The aim was to find the biaxial strain in the (0001) plane at which the mean nearest-neighbour distance of BiTeCl (P6_3mc) reached 2.985 Å, within 0.001 Å. Each run was a revPBE+D3(BJ) calculation in CP2K 2026.2. The settings open to the runs were limited to -1, 0, +1 and +2 %.

At 0 %, the first result was 2.990 Å. The value so far was too high. Since stretching a crystal usually moves its atoms apart, the next run used −1 %, which gave 2.984 Å. This met the target within the tolerance. In all, two runs were made.